The aim is to determine the biaxial strain in the (001) plane for which Mn2CoNiP2 (Pmn2_1) attains a volume per atom of 11.085 Å³, within a tolerance of 0.030 Å³. The calculations are carried out in Quantum ESPRESSO 7.5 with PBEsol. Calculations are available only at the following settings: 0, +1.5, +3 and +4.5 %.

A first calculation at +4.5 % returns 11.521 Å³.

So far the result is too high. It is known that stretching a crystal usually gives it more volume. The search therefore moves to +1.5 %, which yields 11.077 Å³.

This lies within the tolerance around the target of 11.085 Å³, and the search ends after two runs.